The goal is a minimum direct gap of 2.66 eV for BaTiO3 (Amm2), within 0.02 eV. We change the strain along [100] under uniaxial stress and calculate the minimum direct gap with PBE, using VASP 6.6.1. Only the settings 0, +1.5, +3 and +4.5 % can be used for the runs.

At 0 %, the first run gives 2.80 eV.

Our first run took an end setting. The value came out too high. So we can only move in one direction. We try +3 % and get 2.55 eV.

A straight line through the last two runs reaches the target at about +1.7 %. The nearest available setting is +1.5 %. It gives 2.66 eV.

This is close enough to 2.66 eV. We stop after three runs.